Among 11 crystals of space group P-62c, which one has a lattice parameter a of 7.37 Å, within 0.09 Å? To answer this, we calculate the lattice parameter a with PBEsol in Quantum ESPRESSO, one candidate after another.

Below, the candidates appear with their known mean atomic mass.

```
candidate    mean atomic mass (u)
BaGaBO3F2                    38.0
BaAlBO3F2                    32.6
BaAlGaO3F2                   40.0
Ca3Ag3AsP2                   64.5
Ca3Ag3As2P                   69.4
BaInBO3F2                    43.6
TiTaWN3                      75.8
BaScBO3F2                    34.9
Zr6SiSnB                     78.3
BaAlGaBr2O3                  55.2
W2MoN3                       84.3
```

We draw on earlier results for crystals of space group P-62c. In these, a higher mean atomic mass usually comes with a larger lattice parameter a. The search is guided accordingly. First, BaAlGaO3F2 is calculated. Its lattice parameter a is 5.42 Å. The result lies below the target. We therefore turn to a crystal with a higher mean atomic mass: Zr6SiSnB, at 78.3 u. Its value is 7.43 Å. The result matches the target of 7.37 Å. This crystal is the one sought.